Goal: among 13 crystals that contain lead, one with a formation energy of -0.30 eV/atom, within 0.05 eV/atom. Candidates run one by one with PET-OMAD-S in UPET 0.3.1. Mean nearest-neighbour distance for each candidate, from earlier calculations:

```
candidate      structure  mean nearest-neighbour distance (Å)
Cs2CdPbBr3Cl3       R-3m                                2.920
Pt2PbTeS2          P-4m2                                2.452
Si3PbC4             Amm2                                1.929
MgPbSeS             P3m1                                2.577
MoSnPbC             Pmm2                                2.268
Li2PbAsP            P4mm                                2.591
CdAu3Pb             P3m1                                2.808
CdPb2H6           I4/mmm                                2.091
CdPbS2            P4/mmm                                2.832
CaPb3Se2S2          R-3m                                2.950
Sn2PbSe3           P-3m1                                2.985
CsNaPb2I6         P4/mmm                                3.352
Pb2Se3S             Fmm2                                2.581
```

Earlier results for crystals that contain lead show that those with a larger mean nearest-neighbour distance mostly have a lower formation energy. This guides the choice.

Run 1 is Si3PbC4, with formation energy at 0.35 eV/atom.

To bring the result down, MoSnPbC was tried, having a larger mean nearest-neighbour distance of 2.268 Å. It gives 0.76 eV/atom.

With MoSnPbC the result moved away from the target. So mean nearest-neighbour distance is not all that counts, and the search continues. To bring the result down, Cs2CdPbBr3Cl3 was tried, having a larger mean nearest-neighbour distance of 2.920 Å. It gives -1.46 eV/atom.

The last two results, joined by a straight line, reach the target at a mean nearest-neighbour distance of approximately 2.579 Å. The next candidate is therefore Pb2Se3S (2.581 Å), giving -0.31 eV/atom.

This is the crystal sought, found after four runs.